**Which strain along [100] under uniaxial stress gives MgZnO2 (Cm) the wanted uniaxial stress**

I want to know at which strain along [100] under uniaxial stress the uniaxial stress of MgZnO2 (Cm) reaches 0.8 GPa, within 0.2 GPa. I answer this with PBE calculations in VASP. The available runs cover -1.5, -0.75, +0.75 and +1.5 % and nothing in between.

The run at -0.75 % comes out at -0.9 GPa. At this point the value was too low, and it is known that more stretching needs more tensile stress. Following that, I tried +1.5 %, which gave 1.8 GPa.

From a straight line through the last two runs I expect the target near +0.67 %, so I go to +0.75 %, the closest available. The result is 0.9 GPa. That is within the tolerance, so I ended the search here after three runs.